This study identifies, by calculation, the pressure required for the volume per atom of SnPbO3 (cubic perovskite) to equal 13.24 Å³ within 0.03 Å³. All runs use PBEsol as implemented in GPAW 26.7.0. The search is restricted to the discrete settings 0, 2.5, 5 and 7.5 GPa.

An initial run at 0 GPa yields 13.45 Å³. The result to date is too high. It is established that pressure lowers the volume per atom, so the search continues with 5 GPa, for which a value of 13.07 Å³ is obtained. A straight line through the last two runs reaches the target at approximately 2.8 GPa. The nearest available setting, 2.5 GPa, gives 13.25 Å³. The target is reproduced within the tolerance, and the search terminates at this point.

All calculations are summarised in the following table, in chronological order.

| pressure (GPa) | volume per atom (Å³) |
|---|---|
| 0 | 13.45 |
| 5 | 13.07 |
| 2.5 | 13.25 |